Among 11 crystals that contain oxygen, the search is for a crystal with a band gap of 2.731 eV, allowing 0.080 eV. Each candidate's band gap is computed in turn with vdW-DF-cx in SIESTA 5.4.2. The crystal structures used here had previously been relaxed with rev-vdW-DF2.

The candidates are listed below together with their mean atomic mass, which is known beforehand.

| candidate | structure | mean atomic mass (u) |
|---|---|---|
| MoO3 | P2_1/m | 35.99 |
| Ga2Ge2O5 | P-3m1 | 40.52 |
| MgGe2Sn3O6 | P4mm | 51.81 |
| GeSnO2 | Pma2 | 55.83 |
| Ga2Sn2O5 | P-3m1 | 50.76 |
| MoO3 | Pnma | 35.99 |
| TaPb3PO8 | R3m | 73.96 |
| PbC2O4 | P-1 | 42.17 |
| AlSbO3 | P4mm | 39.35 |
| Sn5O6 | P2_1/c | 62.69 |
| VPb3PO8 | R3m | 63.96 |

For crystals that contain oxygen, earlier work suggests a general tendency: where the mean atomic mass is higher, the band gap is mostly larger as well. The search makes use of this. The first candidate is Sn5O6, whose band gap comes out as 1.692 eV. Since the value is too low, the next candidate should have a higher mean atomic mass. TaPb3PO8, with 73.96 u, gives 2.731 eV. This crystal is therefore the one sought, and the search ends here.